The question considered here is which of 11 crystals that contain gallium has a band gap of 1.83 eV, within 0.09 eV. The band gap is calculated for one candidate at a time with rSCAN in GPAW. All structures used here were first relaxed with PBE. The candidates, together with their known mean atomic mass, are as follows:

```
candidate   structure  mean atomic mass (u)
Cr4AlGaC2       P-6m2                 41.09
Ga5AsP4           I-4                 54.74
Ga2O3            R-3c                 37.49
GaNi3      Cu3Au type                 61.45
TaGaC2           P3m1                 68.67
AlGaSbP          Pmm2                 62.36
BaCaGa8          Cmmm                 73.52
GaInAsP          Pmm2                 72.61
GaN          wurtzite                 41.87
Ga2InP3          P3m1                 57.86
GaAuTe2        I4/mcm                130.47
```

For crystals that contain gallium, previous results indicate that the band gap is mostly smaller where the mean atomic mass is higher. The choice of the next candidate is based on this trend. For AlGaSbP, the first candidate, the calculation yields 0.50 eV. The value lies below the target. The search therefore turns to Ga2O3, whose mean atomic mass of 37.49 u is lower, and obtains 2.97 eV. According to a linear estimate, a mean atomic mass of approximately 48.97 u should meet the target. The nearest of the remaining crystals is Ga5AsP4, whose mean atomic mass is 54.74 u, and the calculation gives 1.81 eV. This crystal is the one sought, and the search concludes after three runs.